The goal is a formation energy of −2.473 eV/atom, within 0.100 eV/atom. The candidates are 14 crystals that contain barium. We compute them one by one using PBE in VASP 6.6.1.

First, the known values. Earlier calculations give each candidate's volume per atom, as listed here.

```
candidate,structure,volume per atom (Å³)
BaSi2,CdI2 type,25.5
BaCaWPbO6,I-4,14.9
Ba2TiVS6,P-3m1,22.6
BaMg2P2,P-3m1,25.4
BaSrHfTiO6,I-4,13.5
BaSn2PbO6,P4_2/mcm,14.4
BaRu2PbO6,P4/mmm,13.0
BaSrZr2O6,Cmmm,14.8
BaMg4Si3,P4/mmm,23.0
BaZnSeO,Pm,23.5
Ba3Hf2SnO9,P-3m1,14.7
BaMg2Sb2,P-3m1,33.1
Ba3Hf3Al2C2,P-4m2,24.8
BaZrNi8Sn2,Cmmm,15.9
```

Earlier results for crystals that contain barium show a trend. Those with a larger volume per atom mostly have a higher formation energy. We use this to guide the choice. The search begins with Ba3Hf2SnO9. Its formation energy is −3.020 eV/atom. The value is below the target. Next comes a crystal with a larger volume per atom: BaCaWPbO6, at 14.9 Å³. Its result is −2.408 eV/atom. That is close enough to the target. This crystal is the one, and it took two runs to find.